We want to find the biaxial strain in its plane at which WMoSe4 (single layer) has an electron affinity of 3.71 eV, to within 0.03 eV, using HSE03 calculations in VASP. All structures were first relaxed with PBE and then used as they were. Calculations are available only at the following settings: 0, +1, +2 and +4 %.

At +2 %, the first run gives 4.04 eV. This is too high, and from one run alone we cannot tell which way to go. A second run at 0 % gives 3.73 eV. This is close enough to 3.71 eV to end the search, which took two runs in total.